The band gap of crystals that contain aluminium: a search for a target value

Among 8 crystals that contain aluminium, which one has a band gap of 0.865 eV, within 0.080 eV? To answer this, we calculate the band gap with r2SCAN+D4 in VASP, one candidate after another. Before these calculations, all structures were relaxed with PBEsol. Each candidate is listed with its mean atomic mass, which is known beforehand.

```
candidate          mean atomic mass (u)
Al4C3 (R-3m)                      20.57
AlGa2InSe6 (R3)                   75.51
Al2GaAs3 (Imm2)                   58.08
AlGaSe3 (Cm)                      66.72
CsAlSiO4 (Pna2_1)                 36.00
AlGaIn2S6 (R3)                    51.87
AlBiO3 (R-3c)                     56.79
Al5InN6 (P3m1)                    27.81
```

For crystals that contain aluminium, earlier results indicate that the mean atomic mass and the band gap tend to move in opposite directions. This informs which candidate to try. We begin with AlGa2InSe6. The result is 0.150 eV. This is too low. The next candidate should have a lower mean atomic mass. We take Al2GaAs3, with a mean atomic mass of 58.08 u. It gives 1.798 eV. On a linear estimate, the target corresponds to a mean atomic mass of about 67.95 u. The nearest remaining candidate is AlGaSe3, with a mean atomic mass of 66.72 u. It yields 1.120 eV. The search ends here without a match. The results so far, together with the rule that guided the search, place the wanted crystal at a mean atomic mass between 66.72 u and 75.51 u. None of the untried candidates lies in that range. The closest result was that of AlGaSe3, at 1.120 eV.